Search among single layers for a given ionisation energy

Which of 9 single layers comes to an ionisation energy of 5.241 eV, within 0.100 eV? Calculations with RPBE in SIESTA, made one candidate at a time, answer this. The geometry of each crystal comes from a prior relaxation with PBEsol.

The band gap of each candidate is known from earlier calculations and is listed in the following table.

| candidate | band gap (eV) |
|---|---|
| Y2Sb4Te9 | 1.089 |
| InS | 2.225 |
| In2Hg2O5 | 0.236 |
| Zn2In2O5 | 1.702 |
| In2Cd2O5 | 1.088 |
| In2Sb4Te9 | 0.156 |
| Sc2Sb4Te9 | 0.800 |
| Bi2Sb4Te9 | 0.852 |
| Ga2Sb4Te9 | 0.252 |

Among single layers, a larger band gap has mostly gone with a higher ionisation energy in earlier results. This guided the choice of candidates.

1. A first calculation for Sc2Sb4Te9 gave 4.746 eV.
2. This is too low, so I turned to a crystal with a larger band gap: In2Cd2O5, whose band gap is 1.088 eV. It gave 7.594 eV.
3. From the last two results, a linear estimate pointed to a band gap of about 0.850 eV. Among the remaining candidates, Bi2Sb4Te9 was closest, with 0.852 eV, and its result was 4.829 eV.

The search ended without a match. From the results so far and the rule that guided the search, the wanted crystal should have a band gap between 0.852 eV and 1.088 eV, yet none of the untried candidates falls in that range. The closest result was that of Bi2Sb4Te9, at 4.829 eV.